### Tuning NaI (rock salt) to a chosen minimum direct gap by varying the strain along [111] under uniaxial stress

This search asks which strain along [111] under uniaxial stress gives NaI (rock salt) a minimum direct gap of 3.51 eV, within 0.01 eV. The calculations are done with PBEsol in GPAW. Runs can be done at -4.5, -3, -1.5 and 0 %, but not at any setting in between or beyond.

The search begins at 0 %, with a result of 3.61 eV. The first run used the setting at one end of the range, and its value came out too high. That leaves only settings on one side, so the next run uses −3 %. It gives 3.50 eV. That falls close enough to 3.51 eV, and the search is done. Between the runs, an interpolated estimate for exactly 3.51 eV is about −2.73 %.